**Searching crystals that contain aluminium for a given density**

We seek, among 11 crystals that contain aluminium, one with a density of 7.78 g/cm³ (tolerance 0.20 g/cm³). Candidates are calculated one by one with rSCAN in VASP 6.6.1. Each candidate's mean atomic mass is already available and is listed here.

| candidate | structure | mean atomic mass (u) |
|---|---|---|
| Al2GaIn2Sb5 | Cm | 96 |
| Sc3AlC | Pm-3m | 35 |
| Al2Ru | antifluorite | 52 |
| MgZnAl4O8 | F-43m | 23 |
| Al4SbAsN2 | P-42m | 42 |
| Al2CoCu | P-6m2 | 44 |
| Al3Sb2As | Cmcm | 67 |
| AlRu | CsCl type | 64 |
| AlPb | P4/mmm | 117 |
| Al2AsP | P4/mmm | 40 |
| Al3In | Cu3Au type | 49 |

Earlier results suggest that, for crystals that contain aluminium, a higher mean atomic mass usually comes with a higher density, so we choose accordingly. Starting with Al3In, the calculated density is 4.40 g/cm³. The value is too low. Moving to a higher mean atomic mass, AlPb (117 u) gives 7.81 g/cm³. This is the crystal we were looking for, so the search ends here.